**Finding the biaxial strain in the (001) plane that gives ZrHfNb2O8 (Pmm2) a target volume per atom**

Goal: a volume per atom of 11.363 Å³ (tolerance 0.020 Å³) for ZrHfNb2O8 (Pmm2), by adjusting the biaxial strain in the (001) plane. Method: MACE-MPA-0 in MACE 0.3.16. Only the settings 0, +0.75, +1.5 and +2.25 % are open to me for calculations.

Starting point: 0 %, result 11.247 Å³. So far the result is too low. It is known that stretching a crystal usually gives it more volume. On that basis I continued with +1.5 %, which gave 11.493 Å³. From a straight line through the last two runs I expected the target near +0.71 %. The run at +0.75 %, the nearest setting, gave 11.366 Å³. The result lies within the tolerance of the target, so no further runs are needed.

All of the runs above are summarized in the following table, in chronological order.

| strain (%) | volume per atom (Å³) |
|---|---|
| 0 | 11.247 |
| 1.5 | 11.493 |
| 0.75 | 11.366 |